# Adjusting the strain along [110] under uniaxial stress to reach a target volume per atom in Si (diamond)

The question was at which strain along [110] under uniaxial stress the volume per atom of Si (diamond) comes to 19.848 Å³, within 0.030 Å³. I answered it by calculations with spline MEAM in LAMMPS. The calculations can only be carried out at -2.4, -1.2, 0, +1.2 and +2.4 %, so the answer is limited to these settings.

The first run, at 0 %, gave 20.019 Å³. It is known that stretching a crystal usually gives it more volume. As the value was too high, the next run used -1.2 %, and the result was 19.896 Å³. The last step went the right way but not far enough, so I went further, to -2.4 %. It gave 19.771 Å³. The target of 19.848 Å³ falls between the results for the neighbouring settings -2.4 % and -1.2 %. Since neither result is within the tolerance, no setting qualifies. The best available is -1.2 %, with 19.896 Å³, and a linear estimate between the two results gives about -1.7 %.

The runs described above are listed below in the order in which they were made.

```
strain (%),volume per atom (Å³)
0,20.019
-1.2,19.896
-2.4,19.771
```